The search covers 9 crystals of three elements for a minimum direct gap of 5.14 eV ± 0.10 eV. Each candidate is calculated separately with evGW@r2SCAN in VASP. The calculations used structures previously relaxed with r2SCAN+D3(BJ). Mean atomic mass is already known for each candidate:

```
candidate  structure  mean atomic mass (u)
Ga2TeSe          R3m                 86.50
H3C4S         P2_1/c                 10.39
H3C4O         P2_1/c                  8.38
H3SeC4        P2_1/c                 16.25
H2C7S6           P-1                 18.56
H2C7O6           P-1                 12.14
Al2TeSe          R3m                 65.13
In2TeSe          R3m                109.05
TeH3C4        P2_1/c                 22.33
```

The choice is guided by earlier results for crystals of three elements: where the mean atomic mass is higher, the minimum direct gap is mostly smaller.

The first candidate is TeH3C4, with a minimum direct gap of 4.05 eV.

The result is below target. Next is H3C4O, with a lower mean atomic mass of 8.38 u, giving 5.75 eV.

The last two results, joined by a straight line, point to a mean atomic mass of about 13.39 u. Next is H2C7O6 (12.14 u): 5.20 eV.

That meets the target within the tolerance. This crystal is the one sought, and the search ends here.